Our task concerns Hf2TaSe6 (P-3m1). We look for the shear strain between [11-20] and [1-100] at which its mean nearest-neighbour distance is 2.650 Å, within 0.001 Å. The calculations use rev-vdW-DF2 and run in VASP. Only the following settings can be chosen for a run: 0, +2.25, +4.5 and +6.75 %.

First we try +6.75 %. We obtain 2.629 Å. A result that is too low at the outermost setting leaves only one direction open. The subsequent run therefore used +4.5 %, for which the value was 2.636 Å. A straight line through the two latest points crosses the target at roughly 0.0 %. So we go to 0 %, the nearest setting. This gives 2.650 Å. We have hit the target within the tolerance. The search is over.